The target was an effective hole mass of 0.458 mₑ, within 0.040 mₑ, among 12 crystals of four elements. Each candidate was calculated separately with rVV10 in VASP. Before the search, the band gap of each candidate was known from earlier calculations. The values were these.

| candidate | structure | band gap (eV) |
|---|---|---|
| AlGaS2Br2 | Pmm2 | 1.31 |
| Ge7SnSe7S | Pm | 0.70 |
| ScGeSbS4 | R3m | 0.37 |
| ScGe2SbTe5 | P3m1 | 0.42 |
| SnPbSeS | Pmc2_1 | 0.56 |
| Pd2SiGeS6 | Cm | 1.02 |
| Al2B2P3N | P-6m2 | 0.92 |
| WMo3Te4Se4 | Imm2 | 0.70 |
| HfTiN2F2 | P-4m2 | 2.13 |
| Ca2TiSnO6 | P4mm | 2.00 |
| ScGe2SbS5 | P3m1 | 0.83 |
| H4SeCN2 | Pmc2_1 | 2.62 |

Among crystals of four elements, a larger band gap had mostly gone with a larger effective hole mass in earlier results, and the candidates were chosen accordingly.

The first candidate, Al2B2P3N, gave an effective hole mass of 0.972 mₑ. A result that high called for a smaller band gap. The next candidate, ScGeSbS4, with a band gap of 0.37 eV, gave 0.456 mₑ. This was the crystal that had been looked for, and the search ended.